Which of 9 crystals that contain oxygen has a Young's modulus of 191.80 GPa, within 8.00 GPa? We calculate the Young's modulus one candidate at a time with PBE in SIESTA. For each candidate, the formation energy is known from earlier calculations and appears below.

| candidate | structure | formation energy (eV/atom) |
|---|---|---|
| NaLuO2 | I4_1/amd | −2.82 |
| BaSrHf2O6 | Fm-3m | −3.46 |
| KAuO2 | P2_1/c | −0.78 |
| Na2Sn2O3 | R-3m | −1.30 |
| SrZrO3 | cubic perovskite | −3.35 |
| Na2TaNbO6 | P4/mmm | −2.63 |
| Na4SeSO8 | F222 | −1.55 |
| SrZnO2 | P4/mmm | −1.90 |
| Mg2SiSnO6 | R3 | −2.33 |

In earlier results for crystals that contain oxygen, formation energy and Young's modulus mostly move in opposite directions: a higher formation energy tends to mean a lower Young's modulus.

Our first calculation is for BaSrHf2O6, and it gives a Young's modulus of 251.56 GPa. We need to come down, so we try a higher formation energy: NaLuO2 at −2.82 eV/atom, which gives 142.68 GPa. From a straight line through the last two points, the target should sit at a formation energy of about −3.11 eV/atom. SrZrO3, at −3.35 eV/atom, is the closest one left and gives 224.68 GPa. After three runs, the search ends without a match. Judging by the results so far and the rule that guided the search, the crystal we want should have a formation energy between −3.35 eV/atom and −2.82 eV/atom, but none of the untried candidates falls in that range. The closest result came from SrZrO3, at 224.68 GPa.